This section searches 14 crystals that contain chromium for one with a density of 7.015 g/cm³. A deviation of 0.100 g/cm³ is allowed. Each candidate is calculated separately with CHGNet 0.3.0 in the chgnet package. The following table gives the mean atomic mass of each candidate, which is already known.

```
candidate	mean atomic mass (u)
YCrO3 (Pnma)	37.8
CrSnF6 (R-3)	35.6
CrF2 (P2_1/c)	30.0
Cr3O (P-31c)	43.0
CrSb2 (I4/mcm)	98.5
CrB (I4_1/amd)	31.4
LaCrGe3 (P6_3/mmc)	81.8
Cr2HgS4 (spinel)	61.8
CrFe3O6 (R3)	31.6
CrAgMoBiO8 (I-4)	49.4
CrReO6 (P4/mmm)	41.8
TaCrO4 (I4_1md)	49.5
Cr3NiO6 (R3)	31.1
Nb3CrN4 (Imm2)	48.3
```

Earlier results for crystals that contain chromium show a trend. Those with a higher mean atomic mass mostly have a higher density. We use this to guide the choice.

I started with Cr3NiO6. The calculation gives 5.109 g/cm³. This result is too low. So the next candidate should have a higher mean atomic mass. I chose Cr2HgS4, with a mean atomic mass of 61.8 u. It gives 5.207 g/cm³. This is too low. The next choice is LaCrGe3, which has a higher mean atomic mass of 81.8 u. Its result is 7.084 g/cm³. The target of 7.015 g/cm³ is met within the tolerance. The search over crystals took three runs.